At which biaxial strain in the (0001) plane does GeTe (R3m) have a density of 6.509 g/cm³? We accept a deviation of 0.008 g/cm³. The calculations use PBEsol in GPAW. You can run the calculation at -2.4, -1.6, -0.8 and 0 %, but at no other setting.

At 0 %, the first run gives 6.397 g/cm³. The value so far is too low. Since stretching a crystal usually lowers its density, we move to -1.6 %. It gives 6.508 g/cm³. That meets the target of 6.509 g/cm³. No more runs are needed.